Finding the biaxial strain in the (0001) plane that gives GaBP2 (R3m) a chosen mean nearest-neighbour distance

We want to find the biaxial strain in the (0001) plane at which GaBP2 (R3m) has a mean nearest-neighbour distance of 2.054 Å, with a tolerance of 0.002 Å. To do this, we run r2SCAN calculations in VASP 6.6.1 at several settings. Only a fixed set of settings is available for the runs, namely -4.5, -3, -1.5 and 0 %.

The first run, at 0 %, gives 2.075 Å. The result so far is too high. Since stretching a crystal usually moves its atoms apart, the next setting should lie on the side that corrects this, so we ran -1.5 %, which gave 2.064 Å. A linear estimate from the last two runs puts the target at roughly -2.9 %. The nearest setting available is -3 %, and the run there yields 2.053 Å. This meets the target within the tolerance, and the search stops here. All together, three runs were made.